Choice of the strain along [010] under uniaxial stress for a given volume per atom of Mg2Zn3CdO6 (Cm)

Calculations with SevenNet-0+D3(BJ) in SevenNet are used to find at which strain along [010] under uniaxial stress the volume per atom of Mg2Zn3CdO6 (Cm) comes to 12.84 Å³, within 0.01 Å³. The choice of setting is limited to -3, -1.5, 0, +1.5 and +3 %.

The first run, at 0 %, gives 12.76 Å³. The value so far is too low. Since stretching a crystal usually gives it more volume, the next setting is +1.5 %. It gives 12.81 Å³.

A linear estimate from the last two runs puts the target near +2.4 %. We run at +3 %, the closest setting, and get 12.84 Å³. The target is met within the tolerance, and the search is complete.